How the strain along [110] under uniaxial stress sets the volume per atom of Al2Cu (I4/mcm)

We want to find the strain along [110] under uniaxial stress at which the volume per atom of Al2Cu (I4/mcm) reaches 14.362 Å³, within 0.008 Å³. To answer this, we run AM05 calculations in VASP 6.6.1. We are restricted here to a fixed set of settings, namely -2.4, -1.6, -0.8 and 0 %.

We begin at 0 %, which gives 14.426 Å³. We know that stretching a crystal usually gives it more volume. With the current value too high, this points to -0.8 % as the next setting, and the run there gives 14.367 Å³. The result is within the tolerance of the target value, so no further runs are needed. In total the search took two runs.